The pressure at which TiO2 (P6_3/mmc) reaches a target minimum direct gap

This section describes how I searched for the pressure at which the minimum direct gap of TiO2 (P6_3/mmc) equals 4.92 eV within 0.02 eV, with calculations at the r2SCANh level in VASP 6.6.1. Prior to these calculations, the crystal structures were relaxed with PBEsol. Only 0, 2, 4, 6 and 8 GPa can be used as settings.

The first run, at 2 GPa, gives 4.74 eV. The result falls short of the target, but from one run I cannot tell whether to increase or decrease the setting. A second run at 4 GPa gives 4.83 eV. A linear estimate from the last two points gives about 6.0 GPa, so I chose the nearest available setting, 6 GPa. This yields 4.93 eV. This is within the tolerance of the target, so I stopped the search here.